## Search over biaxial strain in the (001) plane for a chosen elastic constant C33 of Zn2TeS (P-4m2)

Question: at which biaxial strain in the (001) plane does the elastic constant C33 of Zn2TeS (P-4m2) reach 78 GPa, within 1 GPa? Answered with PBEsol calculations in Quantum ESPRESSO 7.5. Only the settings 0, +1.2, +2.4 and +3.6 % are open for runs.

At 0 % the calculation gives 84 GPa. With the first run at one end of the range and its value too high, there is only one direction left to search. +2.4 % comes next and yields 72 GPa. The last two points put the target near +1.2 % on a straight line. Run at +1.2 %, the nearest available, gives 78 GPa. That is near enough to 78 GPa, so the search ends after three runs.